**Pb3Te2Se (P-3m1): finding the pressure that gives a chosen minimum direct gap**

The task is to find the pressure that gives Pb3Te2Se (P-3m1) a minimum direct gap of 0.49 eV, to within 0.01 eV. The minimum direct gap is calculated with PBE in CP2K. Calculations can be run only at the settings 0, 1, 2 and 3 GPa.

A first calculation at 3 GPa gives 0.44 eV. With the first run at the edge of the range and its value too low, one side of the range is closed. The next run is at 2 GPa. Its value is 0.49 eV. This lies within the tolerance. The search ends here.